The question is which of 9 crystals of three elements has a minimum direct gap of 5.1 eV, within 0.2 eV. The minimum direct gap is calculated with PBEsol in GPAW, one candidate at a time. All calculations start from structures already relaxed with PBE. Each candidate's mean atomic mass is already available and listed here.

| candidate | structure | mean atomic mass (u) |
|---|---|---|
| La3YO6 | P3m1 | 60 |
| HgCdSe2 | C2 | 118 |
| BaZrO3 | cubic perovskite | 55 |
| InHF2 | P4/mmm | 38 |
| Na3Li2Cl5 | C2/m | 26 |
| LiNbO3 | R-3c | 30 |
| Ga6As5P | Cm | 69 |
| VTlC2 | R3m | 70 |
| YClO | P4/nmm | 47 |

Earlier results for crystals of three elements show that those with a higher mean atomic mass mostly have a smaller minimum direct gap, which helps guide the choice. Starting with HgCdSe2, the result is 0.5 eV. The value falls short, so the choice falls on YClO, which has a lower mean atomic mass of 47 u. It gives 5.1 eV. This crystal matches 5.1 eV within tolerance, which ends the search.